Density of ScAl2GaN4 (Pm) as a function of biaxial strain in the (010) plane

At which biaxial strain in the (010) plane does the density of ScAl2GaN4 (Pm) reach 3.94 g/cm³, within 0.01 g/cm³? Calculations with PET-MAD-S 1.6 in UPET 0.3.1 answer this. Runs are possible only at 0, +1.5, +3 and +4.5 %.

At +4.5 %, the first run yields 3.77 g/cm³. So far the result is too low. Since stretching a crystal usually lowers its density, the next run uses +3 %. The result is 3.85 g/cm³. By a linear estimate, the target lies at about +1.3 %. The next run is at +1.5 %, the nearest available setting. It yields 3.94 g/cm³. This is within the tolerance of the target, 3.94 g/cm³. The search ends here, after three runs.